## How the strain normal to the plane of TiO2 (P4_2/mnm) responds to biaxial strain in the (001) plane

The aim is to find the biaxial strain in the (001) plane at which the strain normal to the plane of TiO2 (P4_2/mnm) reaches -0.337 %, within 0.070 %. Calculations with LDA in SIESTA answer this. The set of possible settings was limited to -1, -0.5, +0.5 and +1 %.

A first calculation at -0.5 % returns 0.332 %.

The value obtained so far is too high. Since a crystal that is stretched in a plane usually gets thinner across it, the search moves to +0.5 %. This run gives -0.337 %. The result falls within the tolerance. In total, the search took two runs.